## Finding the pressure at which GaBSbP (P3m1) attains a chosen lattice parameter a

Using r2SCAN in VASP, I searched for the pressure at which the calculated lattice parameter a of GaBSbP (P3m1) equals 3.7349 Å to within 0.0040 Å. Calculations can be carried out only at the following settings: 0, 1.5, 3 and 6 GPa.

The first run, at 3 GPa, gave 3.7181 Å. It is known that pressure usually shortens the lattice parameters. As my value so far was too low, I moved to 1.5 GPa, where the calculation gave 3.7363 Å. This lies within the tolerance around the target of 3.7349 Å, so I ended the search after two runs. If I interpolate between the runs, I obtain about 1.62 GPa as the setting giving exactly 3.7349 Å.